# Which of the crystals of four elements has the wanted band gap

I looked for a crystal among 12 crystals of four elements whose band gap is 4.901 eV, allowing 0.080 eV either way, using M06-2X in VASP on one candidate at a time. I used structures relaxed with r2SCAN as input for these calculations. The mean atomic mass is already known for every candidate and is listed below.

```
candidate           mean atomic mass (u)
In2AgAsTe2 (I-4m2)                   111
AlGaInP3 (P3m1)                       51
BaGe2PbO6 (Fm-3m)                     59
Cu2HgSnTe4 (Fmm2)                    120
Cu2HgSnTe4 (Ama2)                    120
Ga2CuAuS4 (I-4)                       66
Ca2GaCuTe4 (I-42m)                    90
Cu2HgSnTe4 (C2)                      120
AlGaTlP3 (P3m1)                       66
In2CuAuS4 (I-4)                       77
Al2CuAuS4 (I-4)                       55
Cu2HgSnTe4 (Aem2)                    120
```

Earlier results for crystals of four elements show that those with a higher mean atomic mass mostly have a smaller band gap. I use this to guide the choice. I start with Cu2HgSnTe4 (C2), which gives 2.843 eV. The value falls short, so the next candidate is Al2CuAuS4, with the lower mean atomic mass of 55 u. I get 5.350 eV. To bring the value down I go to a higher mean atomic mass: Ga2CuAuS4 at 66 u gives 4.696 eV. Too low, so I move to a lower mean atomic mass and pick BaGe2PbO6 (59 u). The result is 4.878 eV. So this is the one, found after four runs.